# Tuning the minimum direct gap of Ba2TaBiO6 (C2/m) by changing the pressure

In this example we wanted to know at which pressure the minimum direct gap of Ba2TaBiO6 (C2/m) reached 2.16 eV, within 0.02 eV. We answered this with PBEsol calculations in the unnamed code. We could only run calculations at -2, -1, 0, 0.3, 0.7, 1.5, 3, 5, 7.5 and 10 GPa, so we limited the search to these settings.

We started at 0 GPa and got 2.44 eV. Too high. One run did not tell us the direction, so we made a second one at -2 GPa and got 2.49 eV. Using a linear estimate from the last two runs, we expected the target at about 11.20 GPa. The run at 10 GPa, the nearest available setting, gave 2.15 eV. This was within the tolerance, so the search stopped here.